We want the pressure at which SiGeO4 (P2_12_12) has a minimum direct gap of 3.257 eV, within 0.020 eV. To find it, runs are made with PBE in GPAW 26.7.0. Runs are possible at 0, 2, 4 and 8 GPa and at no other settings.

We begin at 0 GPa, which gives 2.849 eV.

With the first run already at an end of the range and its value too low, there was just one direction left to go. Moving that way to 4 GPa gave 3.055 eV.

From the last two runs, a linear estimate places the target near 7.9 GPa. The run at 8 GPa, the nearest available, yields 3.251 eV.

That is close enough to the target to count, and the search ends here.